To find which of 11 point defects in crystals that contain scandium has a substitution energy of 1.334 eV within 0.100 eV, candidates are calculated singly with r2SCAN+SOC in the unnamed plane-wave code.

Below is the distance to the site's neighbours of each candidate, taken from earlier calculations.

| candidate | crystal structure | defect | mean distance to neighbours (Å) |
|---|---|---|---|
| Sc3InN2 | P6_3/mmc | As-doped, cell of 36 atoms | 2.5112 |
| Sc4C3 | I-43d | Y-doped, cell of 56 atoms | 2.3818 |
| Sc2C | CdI2 type | W-doped, cell of 27 atoms | 2.0315 |
| Sc2SeO2 | I4/mmm | I-doped, cell of 25 atoms | 3.3950 |
| Sc | fcc | Ta-doped, cell of 27 atoms | 3.1555 |
| Sc2AlSi2 | P4/mbm | Ge-doped, cell of 30 atoms | 2.6590 |
| Sc7P3 | P6_3mc | W-doped, cell of 40 atoms | 2.6186 |
| Sc9ZrIn2 | P4/mmm | Y-doped, cell of 24 atoms | 3.2608 |
| ScN | rock salt | Cd-doped, cell of 54 atoms | 2.3718 |
| ScAl2 | cubic Laves | Zr-doped, cell of 24 atoms | 3.1532 |
| Sc5Ge3 | P6_3/mcm | Hf-doped, cell of 32 atoms | 2.8652 |

Earlier results for point defects in crystals that contain scandium show that those with a larger distance to the site's neighbours mostly have a lower substitution energy. This trend guided the choice of candidates.

1. The first candidate is Cd-doped ScN, with a substitution energy of 6.613 eV.
2. The result exceeds the target. I-doped Sc2SeO2, whose distance to the site's neighbours is larger at 3.3950 Å, follows and gives 1.358 eV.

This crystal meets the target of 1.334 eV, so the search stops here.